We searched 8 films that contain scandium for one with a surface energy of 2.315 J/m², within 0.060 J/m², computing the surface energy of each candidate in turn with PET-MAD-S 1.6 in UPET.

From earlier calculations, the candidates have the following values of mean nearest-neighbour distance.

```
candidate	crystal structure	film	mean nearest-neighbour distance (Å)
ScCd(110)	CsCl type	14.8 Å	3.042
NaY2ScS4(010)	C2/m	5.8 Å	2.643
ScAuSn(110)	half-Heusler	9.1 Å	2.757
Sc2AlN3(001)	Immm	9.2 Å	2.050
ScZr3Si4(100)	Imm2	3.8 Å	2.553
Sc2VN3(10-10)	P-3m1	10.7 Å	2.047
Sc2AlInN4(010)	C2/m	6.4 Å	2.010
ScInTe2(10-10)	R-3m	10.8 Å	2.887
```

In earlier results for films that contain scandium, the surface energy was mostly lower where the mean nearest-neighbour distance was larger. The search uses this as a guide.

Starting with ScAuSn(110), we obtain 1.395 J/m².

As this falls short of the target, we moved to ScZr3Si4(100), a crystal with a smaller mean nearest-neighbour distance (2.553 Å), which gives 2.270 J/m².

This is within the tolerance, so the crystal sought has been found after two runs.